**Screening films that contain sulfur for a target electron affinity**

Using GPAW with HSE06@PBE, we calculate the electron affinity of 11 films that contain sulfur, one at a time, until one reaches 3.312 eV within 0.060 eV. The crystal structures were relaxed beforehand with PBEsol. From earlier calculations, the candidates have the following values of band gap.

```
candidate          crystal structure                    film  band gap (eV)
HfSO(001)                      P2_13                  11.3 Å           3.31
LiYS2(11-20)                    R-3m                   5.8 Å           2.44
Pb3TeSeS(11-20)                 P3m1                   8.7 Å           1.62
ZnS(110)                 zinc blende                   9.5 Å           3.62
AlGaS3(010)                     C2/m                   7.2 Å           2.11
PbSO3(010)                    P2_1/m                   8.0 Å           3.72
KInS2(110)                     I-42d                   7.6 Å           3.17
Zr3Sn3Se2S10(110)                  –  8 Å, Se at the surface           1.68
AgBi2S3Br(010)                P2_1/m                   4.0 Å           2.38
SrS(001)                   rock salt                   9.0 Å           3.61
GeSnTeS(11-20)                   R3m                   8.2 Å           1.10
```

For films that contain sulfur, earlier results suggest that the electron affinity is mostly smaller where the band gap is larger, and the search follows this trend.

Starting with HfSO(001), we obtain an electron affinity of 2.428 eV.

The result is below the target. Next is AlGaS3(010), with a smaller band gap of 2.11 eV, giving 3.890 eV.

By a linear estimate the target lies at a band gap of about 2.58 eV. LiYS2(11-20) (2.44 eV) is the nearest candidate left and gives 2.629 eV.

Fitting a straight line to the last two results gives a band gap near 2.26 eV. Running AgBi2S3Br(010), at 2.38 eV, yields 3.667 eV.

After four runs, the search ends without a match. The results so far, together with the rule guiding the search, place the wanted band gap between 2.38 eV and 2.44 eV, but none of the untried candidates falls in that range. The closest result was that of AgBi2S3Br(010), at 3.667 eV.